To find out which pressure brought the change in volume per atom of LiF (rock salt) to -17.451 % (within 0.600 %), I did a series of calculations in UPET with PET-OMAD-S. The set of settings open to calculation was 5, 10, 15 and 20 GPa, and nothing else.

I started at 15 GPa, which gave -14.078 %. Too high, and one point was not enough to know the direction. A second run at 5 GPa gave -5.740 %.

The last two runs, joined by a straight line, pointed to about 19.0 GPa. The closest setting I could use was 20 GPa, and it gave -17.218 %. With that run inside the tolerance, the search was complete after three runs.